We want the biaxial strain in the (0001) plane at which Hf2Si3C5 (R3m) has an effective hole mass of 0.45 mₑ, to within 0.01 mₑ, and we find it with PBE calculations in CP2K. Results can be obtained for 0, +1, +2 and +3 % and nothing in between.

To begin with, a run at 0 % gives 0.43 mₑ.

The opening run sat at one end of the range of settings, and its value was too low. With only one direction left to explore, we move to +2 %, which produces 0.56 mₑ.

Since the runs at 0 % and +2 % bracket the target, we try +1 %, which lies between them, and get 0.49 mₑ.

The search ends without a match. Settings 0 % and +1 % sit next to each other and bracket the target of 0.45 mₑ, but both results miss it by more than the tolerance. Of the two, 0 % comes closer, with 0.43 mₑ. Drawing a straight line between them puts the target at roughly +0.3 %.